Using the unnamed code with r2SCAN, we calculate the shear modulus of 8 crystals that contain indium one at a time until one comes within 1 GPa of 29 GPa.

For reference, the following table lists the mean nearest-neighbour distance of each candidate, taken from earlier calculations.

| candidate | mean nearest-neighbour distance (Å) |
|---|---|
| Al5InP6 (Pmm2) | 2.3820 |
| GaInS2 (P4/mmm) | 2.6968 |
| Ga2InB3P3N3 (P31m) | 1.7929 |
| Al2In2Sb3As (Amm2) | 2.6360 |
| AlIn2Sb3 (P-3m1) | 2.9449 |
| ScInCu2O4 (P-3m1) | 1.9041 |
| GaInSe3 (P6_3/mmc) | 2.5961 |
| In6SbAsP4 (C222) | 2.5973 |

Earlier work on crystals that contain indium suggests a helpful rule for them: where the mean nearest-neighbour distance is larger, the shear modulus is mostly lower. This guides the choice.

Our first calculation, for ScInCu2O4, yields 44 GPa.

The last result is too high, which points to a crystal with a larger mean nearest-neighbour distance. For Al5InP6, with 2.3820 Å, we get 48 GPa.

Against the rule of thumb, the result for Al5InP6 moved away from the target, so the mean nearest-neighbour distance is clearly not all that counts. The search continues. With the result above the target, we try Al2In2Sb3As, whose mean nearest-neighbour distance of 2.6360 Å is larger. Its result is 28 GPa.

This is the crystal we were looking for, so the search stops here.